Candidates: 13 crystals of space group Cmmm. Target bulk modulus 37 GPa ± 7 GPa. One calculation per candidate, PBE, the unnamed code. Earlier calculations give the following mean nearest-neighbour distance for the candidates.

| candidate | mean nearest-neighbour distance (Å) |
|---|---|
| Ti2Sn3O10 | 2.003 |
| Mg2InSn | 3.197 |
| La2AlGa3Ni2 | 2.646 |
| HfSi2SnO8 | 1.857 |
| TaRuO4 | 2.008 |
| TiGeO4 | 1.928 |
| W2TeO9 | 1.913 |
| Mg3Sn | 3.170 |
| GeSnO4 | 1.951 |
| Zr2TiSiO8 | 1.903 |
| YAlIn2N4 | 2.217 |
| SiGeO4 | 1.823 |
| TiNb | 2.836 |

The choice of candidates relies on earlier results for crystals of space group Cmmm, in which a larger mean nearest-neighbour distance has mostly come with a lower bulk modulus.

Run 1, TiGeO4: bulk modulus 204 GPa. Above target, so larger mean nearest-neighbour distance next: Mg2InSn, mean nearest-neighbour distance 3.197 Å, gives 43 GPa. This is the crystal sought. Search closed.